# Strain along [0001] under uniaxial stress as a handle on the volume per atom of TiSnSe4 (P3m1)

In this exercise, the strain along [0001] under uniaxial stress is varied until the volume per atom of TiSnSe4 (P3m1) lies within 0.02 Å³ of 22.68 Å³. The volume per atom is calculated with LDA in GPAW. For this exercise, the available settings are limited to 0, +0.75, +1.5 and +2.25 %.

We start at +1.5 % and obtain 22.81 Å³. So far the result is too high, and it is known that stretching a crystal usually gives it more volume. The search therefore continues with +0.75 % and obtains 22.68 Å³. The target of 22.68 Å³ is now met within the tolerance, and the search is complete.